Finding the biaxial strain in the (001) plane at which HoAuSn (half-Heusler) reaches a target density

Which biaxial strain in the (001) plane gives HoAuSn (half-Heusler) a density of 10.647 g/cm³, allowing 0.020 g/cm³? The answer comes from calculations with PBEsol, run in VASP 6.6.1. Runs can only be done at 0, +1, +2 and +3 %. Nothing in between is available.

The search begins at 0 %, with a result of 10.761 g/cm³.
The value so far is too high. Since stretching a crystal usually lowers its density, the next run moves to +2 %, which gives 10.526 g/cm³.
Joining the last two results by a straight line gives about +1.0 % for the target. At +1 %, the nearest setting, the result is 10.645 g/cm³.
The target of 10.647 g/cm³ is met within the tolerance, and the search finishes after three runs.